We ask at which strain along [001] under uniaxial stress the density of Ni8BiSbAs6 (Fmm2) reaches 8.333 g/cm³, within 0.007 g/cm³, and answer this with PBE calculations in VASP 6.6.1. Runs are available at -3, -1.5, 0, +1.5 and +3 % and at no other settings.

Beginning at +3 %, we find 8.227 g/cm³. The value so far is too low. Since stretching a crystal usually lowers its density, the next run moved to +1.5 %, which gave 8.263 g/cm³. A straight line through the last two runs reaches the target at about -1.4 %. The nearest available setting is -1.5 %, which gives 8.332 g/cm³. This is within the tolerance of the target value, so the search ends here after three runs.

The following table brings together each of these runs in the order they were made.

```
strain (%)	density (g/cm³)
3	8.227
1.5	8.263
-1.5	8.332
```